The question was what biaxial strain in the (0001) plane brings the band gap of AlGaIn2O6 (R3) to 2.04 eV, give or take 0.01 eV. I searched for the answer with PBE in VASP. Any run I do has to be at one of -3, -2, -1 and 0 %, as no other settings are possible.

Starting at 0 %, I got a value of 1.94 eV. The value from my first run was too low, and that run had used the last setting available in that direction. That left one side only, so I tried -1 % and got 2.05 eV. This meets the target of 2.04 eV within the tolerance, and I ended the search after two runs.